## The biaxial strain in the (001) plane at which SiGe3 (P-4m2) reaches a target density

At which biaxial strain in the (001) plane does the density of SiGe3 (P-4m2) come to 4.719 g/cm³, within 0.008 g/cm³? We determine this with PET-MAD-S 1.6 in UPET. The available settings are -3, -2, -1 and 0 %, and no others.

At 0 %, the first run yields 4.615 g/cm³.

The value so far is too low. Since stretching a crystal usually lowers its density, the next run moves to −2 %, which gives 4.719 g/cm³.

With this value inside the tolerance, no further run is needed.